We seek, among 16 arsenic-doped crystals that contain silicon, a crystal whose substitution energy equals 2.055 eV to within 0.200 eV. Each candidate is computed in turn with HSE06 in the unnamed plane-wave code. For each candidate, the change in volume per atom from earlier calculations is shown below.

```
candidate,crystal structure,defect,change in volume (%)
Pd2Si,P-62m,"As-doped, cell of 27 atoms",0.909
Hf2Ni2Si3,Cmcm,"As-doped, cell of 28 atoms",0.638
Ti6SiGe2,P-62m,"As-doped, cell of 54 atoms",0.067
YSi2,I4_1/amd,"As-doped, cell of 30 atoms",1.188
WSi2,P6_222,"As-doped, cell of 27 atoms",1.155
Cu2HgSiTe4,I-42m,"As-doped, cell of 32 atoms",-1.610
Zr3Ti3SiGe2,P-62m,"As-doped, cell of 54 atoms",-0.163
Nb2WSi3C6,P3m1,"As-doped, cell of 48 atoms",2.769
Zr5Si3,P6_3/mcm,"As-doped, cell of 32 atoms",0.012
TiFe4Si3,P4/mmm,"As-doped, cell of 32 atoms",0.988
Hf3Si2,P4/mbm,"As-doped, cell of 30 atoms",0.111
Nb3Si,Pm-3n,"As-doped, cell of 32 atoms",0.183
ZrSiO4,I4_1/a,"As-doped, cell of 24 atoms",7.701
AlCo2Si2,P-3m1,"As-doped, cell of 45 atoms",0.541
Y5Si3,P6_3/mcm,"As-doped, cell of 32 atoms",-0.296
Si4GeC2,R3m,"As-doped, cell of 42 atoms",0.198
```

Guided by earlier results for arsenic-doped crystals that contain silicon, in which a larger change in volume per atom mostly accompanies a higher substitution energy, the search picks candidates accordingly.

We begin with As-doped Nb3Si, obtaining -0.254 eV. Since the value is too low, As-doped Nb2WSi3C6 is tried next, having a larger change in volume per atom of 2.769 %. It yields 2.056 eV. This identifies the crystal sought, which concludes the search.